There are 10 crystals of space group P6_3/mcm to choose from, and the one wanted has a volume per atom of 25.8 Å³, to within 0.4 Å³. Its volume per atom is found by calculations with PBE+U in VASP 6.6.1, done for one candidate after another.

For every candidate, the mean atomic mass is already available, as shown below.

```
candidate    mean atomic mass (u)
Gd5Tl3Co                      162
Gd2Zr3Ir3                     146
Gd2Er3Si3C                    101
Gd5Si3C                        98
Nd3Eu2Bi3                     170
Nd2Eu3Sb3                     139
Gd5Ga3B                       112
Eu2Lu3Si3                     114
Gd3MnPb3Bi2                   174
Eu5MgSb3                      128
```

Previous results for crystals of space group P6_3/mcm indicate that the volume per atom is mostly larger where the mean atomic mass is higher. This relation guided the search. The first candidate is Nd3Eu2Bi3, and its volume per atom comes out as 33.7 Å³. This is too high, so the next candidate has a lower mean atomic mass: Eu5MgSb3, with 128 u. It gives 32.6 Å³. The value is too high. The next choice is therefore Gd5Si3C, which has a lower mean atomic mass of 98 u, and its result is 23.1 Å³. The last two results give a straight line. The target lies at a mean atomic mass of about 107 u. Of the candidates left, Gd5Ga3B is closest (112 u). It gives 24.5 Å³. The result lies below the target, so Eu2Lu3Si3 is tried next, as its mean atomic mass is higher (114 u). It gives 25.6 Å³. This is within the tolerance of the target, so this crystal is the one that was looked for.